# Data on PbTe (rock salt): pressure and the resulting band gap

This section records a search for the pressure that brings the band gap of PbTe (rock salt) to 1.084 eV, with a tolerance of 0.005 eV. All runs use r2SCAN in VASP. Calculations are available only at the following settings: 0, 0.5, 1 and 2 GPa.

The search begins at 0 GPa, which gives 1.094 eV.

With the first value too high at an end of the available range, all remaining settings lie on one side of it. Next comes 0.5 GPa, at which the result is 1.070 eV.

Here the search finishes with no setting inside the tolerance. The results for 0 GPa and 0.5 GPa, which sit next to each other among the available settings, bracket the target of 1.084 eV. The nearest result is that of 0 GPa, 1.094 eV, and a linear estimate puts the target at about 0.21 GPa.